The aim is to find the strain along [001] under uniaxial stress at which the mean nearest-neighbour distance of Ti2Ta2AlRu5 (Amm2) reaches 2.6492 Å, within 0.0020 Å. This is determined with MACE-MPA-0 calculations in MACE 0.3.16. Runs are available at -2, -1, 0, +1 and +2 % and at no intermediate or further settings.

The first run, at -2 %, gives 2.6215 Å. Because stretching a crystal usually moves its atoms apart, a value that is too low indicates which side to search. The next setting was -1 %, and the result was 2.6313 Å.

From the last two runs, a linear estimate gives roughly +0.8 %. The next run is therefore at +1 %, the nearest possible setting, and gives 2.6491 Å. This meets the target: at +1 %, the value is 2.6491 Å.